Calculations with UPET at the PET-MAD-S 1.6 level were used to find the share of Sb replaced by As for which the formation energy of Al3GaSb4 (Pm) lies within 0.02 eV/atom of -0.25 eV/atom. I could run the calculations only at the following settings: 0, 25, 50, 75 and 100 %.

My first calculation was made at 100 % and gave -0.56 eV/atom. Since the first result, taken at the outermost setting, was too low, only one direction was left to explore. The next run used 75 % and returned -0.45 eV/atom.

According to a linear estimate, the target lies at about 30 %. The run at 25 %, as close to this as the settings allow, gave -0.30 eV/atom. From a straight line through the previous two runs, I estimated about 8 %. The nearest setting available was 0 %, where the value came out as -0.25 eV/atom. Since this value lies within the tolerance, no further runs were needed, and the search took four runs in total.